Out of 10 crystals of space group P3m1, the aim was to find one with a band gap of 1.04 eV, allowing 0.04 eV. Candidates were calculated one after another with WC in FLEUR. The calculations started from structures that had been relaxed with PBEsol.

The mean atomic mass of each candidate was already known and was listed in the table below.

\begin{tabular}{lr}
\hline
candidate & mean atomic mass (u) \\
\hline
AlInSbAs & 84.6 \\
InAu2Sn & 156.9 \\
MgCdHgTe3 & 120.0 \\
HfNbCrN3 & 60.9 \\
AlBPN & 20.7 \\
Ga2BP3 & 40.5 \\
HfMoSi & 100.8 \\
Ga2InP3 & 57.9 \\
AlGaAsN & 46.4 \\
AgSbSe2 & 96.9 \\
\hline
\end{tabular}

For crystals of space group P3m1, earlier results indicated that a higher mean atomic mass mostly went with a smaller band gap. We used this to choose among the candidates.

For the first candidate, AlInSbAs, the calculation gave 0.00 eV.

Since the value was below the target, the search moved to a lower mean atomic mass with AlBPN, at 20.7 u, which gave 1.16 eV.

A straight line through the last two results put the target at a mean atomic mass of about 27.3 u. Of the remaining candidates, Ga2BP3 came nearest, at 40.5 u, and gave 0.74 eV.

After three runs, the search was stopped. The results gathered and the guiding rule placed the mean atomic mass of the wanted crystal between 20.7 u and 40.5 u, but no remaining candidate had a value there. Of the crystals computed, AlBPN came closest, with 1.16 eV.